Among 11 crystals of space group P2_1/m, we seek one with a band gap of 5.24 eV to within 0.20 eV, calculating the band gap with PBE0@PBE in GPAW for one candidate at a time. Structural relaxation was carried out beforehand at the PBE+D3(BJ) level.

Known values of the mean atomic mass for all candidates are summarised as follows.

```
candidate  mean atomic mass (u)
MgSnO2                    43.75
NaHS                      18.69
NaHO                      13.33
ZnSnO2                    54.02
HfS3                      68.67
CdSnO2                    65.78
Nb2O5                     37.97
SbPO4                     36.12
InBiSe3                  112.14
Mo2SeS3                   61.18
RbHO                      34.16
```

For crystals of space group P2_1/m, earlier data suggest that the band gap is mostly smaller where the mean atomic mass is higher, which is used to direct the search.

The search starts with NaHO, yielding 5.95 eV.

The result is above the target, so NaHS, with a higher mean atomic mass of 18.69 u, is calculated next and gives 5.18 eV.

With 5.18 eV, NaHS satisfies the target of 5.24 eV after two runs.